The task: find the share of Sn replaced by Pd at which SnO2 (rutile) has a lattice parameter a of 4.780 Å, within 0.002 Å. We calculate with MACE-MPA-0+D3(BJ) in MACE 0.3.16. We treat the settings as a discrete list: 0, 6.25, 12.5 and 25 %. A run at any value outside this list is not possible.

Our first setting is 25 %. It gives 4.745 Å.

Our first choice is the setting at one end of the range, and the result is too low. Only one side is left to search. We continue with 6.25 %, which gives 4.781 Å. With this value inside the tolerance, the search is complete after two runs.